Among 9 crystals of space group I4/m that contain tellurium, one with an elastic constant C33 within 3 GPa of 55 GPa is sought. Calculations are performed with PET-OMat-S in UPET 0.3.1 for a single candidate at a time. For each candidate, the formation energy is available from earlier calculations. The values are as follows.

```
candidate    formation energy (eV/atom)
B2Te5                              0.20
In6TeSe2S12                       −0.34
Ba2CuTeSe6                        −0.82
Al2TeSe4                          −0.62
In6Te2SeS12                       −0.36
Tl2Te5                            −0.05
In2Te5                            −0.24
Ag4TeSe5                          −0.04
Ag4TeS5                            0.03
```

In earlier results for crystals of space group I4/m that contain tellurium, the crystals with a higher formation energy mostly also have a higher elastic constant C33. The search makes use of this.

1. Starting with Ag4TeSe5, one obtains an elastic constant C33 of 125 GPa.
2. This is too high, so a crystal with a lower formation energy is taken next. The choice is Ba2CuTeSe6, with a formation energy of −0.82 eV/atom, and it gives 54 GPa.

The search among the crystals is therefore complete, with this crystal meeting the target of 55 GPa.